Problem: at which biaxial strain in the (11-20) plane does the longitudinal speed of sound of AlBP2 (P3m1) reach 8.901 km/s, within 0.009 km/s? Calculations with PBEsol in Quantum ESPRESSO answer this. Runs can be carried out at -1, -0.5, 0, +0.5 and +1 % and at no other setting.

A first calculation at 0 % returns 8.821 km/s. The value lies below the target. With only one run, the direction is unknown, so +1 % is tried next. It yields 8.718 km/s. From the last two runs, a straight line puts the target near -0.78 %. Taking the closest setting, -1 %, gives 8.906 km/s. The result lies within the tolerance, and the search stops here, after three runs.